The maximum gap near the Fermi level of 12 tin-doped crystals is not yet known. One with 1.441 eV, within 0.060 eV, is wanted. They are calculated one at a time with r2SCAN+rVV10 in the unnamed plane-wave code.

The candidates and their distances to the site's neighbours from earlier calculations are listed in the table.

| candidate | crystal structure | defect | mean distance to neighbours (Å) |
|---|---|---|---|
| ScAlN2 | P-3m1 | Sn-doped, cell of 48 atoms | 2.1861 |
| MnNiF6 | R-3 | Sn-doped, cell of 32 atoms | 1.9626 |
| WS2 | P6_3/mmc | Sn-doped, cell of 24 atoms | 2.5112 |
| AlGa3O6 | R3 | Sn-doped, cell of 40 atoms | 2.1460 |
| ZnS | zinc blende | Sn-doped, cell of 32 atoms | 2.7108 |
| HgTe | zinc blende | Sn-doped, cell of 32 atoms | 3.0293 |
| GaInN2 | P-4m2 | Sn-doped, −0.5% biaxial strain in the (001) plane, cell of 32 atoms | 2.0802 |
| Ga3InAs4 | Amm2 | Sn-doped, cell of 32 atoms | 2.6030 |
| Zn2GaAgSe4 | I-42m | Sn-doped, cell of 32 atoms | 2.6758 |
| CrCuS2 | R3m | Sn-doped, cell of 28 atoms | 2.6655 |
| ZrP2S6 | P4_2/m | Sn-doped, cell of 36 atoms | 2.4125 |
| Ge2As2Te5 | P-3m1 | Sn-doped, cell of 36 atoms | 3.0392 |

Earlier results on tin-doped crystals give a trend. Where the distance to the site's neighbours is larger, the maximum gap near the Fermi level is mostly smaller. The choice of candidate follows it.

The first candidate is Sn-doped AlGa3O6. Its maximum gap near the Fermi level comes out at 3.555 eV. The value is too high. So the next pick is Sn-doped HgTe, whose distance to the site's neighbours is larger, at 3.0293 Å. It gives 0.207 eV. A straight line through the last two results puts the target at a distance to the site's neighbours of about 2.7037 Å. Of the candidates left, Sn-doped ZnS is closest, at 2.7108 Å. It gives 1.458 eV. This is the crystal sought. The search took three runs.